What biaxial strain in the (001) plane brings Ba2Cd2BiAsF2 (P4mm) to the wanted in-plane stress

At which biaxial strain in the (001) plane does the in-plane stress of Ba2Cd2BiAsF2 (P4mm) reach -0.675 GPa, within 0.070 GPa? Calculations with PET-MAD-S 1.6+D3(BJ) in UPET 0.3.1 answer this. Only the settings -1, -0.5, +0.5 and +1 % are available for the runs, so the answer has to be one of these.

Starting at +0.5 %, we obtain 0.321 GPa. It is known that more stretching needs more tensile stress. Since the value so far is too high, this points the search toward -1 %, and that setting gives -0.724 GPa. That result is close enough to -0.675 GPa, and the search stops after two runs. An interpolation between the runs places exactly -0.675 GPa at about -0.930 %.